**Crystals that contain tin selected by their band gap**

One by one, 9 crystals that contain tin are calculated with MS2 in VASP, with the goal of finding a band gap of 1.722 eV within 0.090 eV.

Each candidate's volume per atom is known from earlier calculations. These values are shown below.

<table>
<tr><th>candidate</th><th>structure</th><th>volume per atom (Å³)</th></tr>
<tr><td>Ta6SnSb</td><td>Pm-3</td><td>18.07</td></tr>
<tr><td>SnPb</td><td>I-4m2</td><td>28.86</td></tr>
<tr><td>SiSn</td><td>Ama2</td><td>26.91</td></tr>
<tr><td>TiSnO3</td><td>Amm2</td><td>12.35</td></tr>
<tr><td>CuAu2Sn</td><td>P4mm</td><td>17.08</td></tr>
<tr><td>CsSnI2Br</td><td>P4/mmm</td><td>45.00</td></tr>
<tr><td>HfSnO4</td><td>I4_1/a</td><td>11.14</td></tr>
<tr><td>ScTaSn2O6</td><td>P4/mmm</td><td>13.21</td></tr>
<tr><td>SiSn3O8</td><td>P3m1</td><td>25.38</td></tr>
</table>

Earlier results for crystals that contain tin show that those with a larger volume per atom mostly have a smaller band gap. This trend guides the choice among the candidates.

A first calculation on HfSnO4 yields 3.457 eV. Since the value is too high, we move to a crystal with a larger volume per atom, namely SiSn3O8 at 25.38 Å³. Its result is 2.213 eV. The last two results, joined by a straight line, point to a volume per atom of about 31.00 Å³. We take SnPb, whose volume per atom of 28.86 Å³ is closest, and obtain 0.000 eV. From a linear estimate based on the last two results, the target should lie at a volume per atom near 26.15 Å³. The nearest remaining candidate, SiSn at 26.91 Å³, gives 0.000 eV. The search can be summarised briefly. Its guiding rule and the values found so far indicate a volume per atom between 25.38 Å³ and 26.91 Å³ for the wanted crystal. No candidate left to try has a value in that window, and so the search concludes without a result. Across the four runs, the value nearest the mark was 2.213 eV, obtained for SiSn3O8.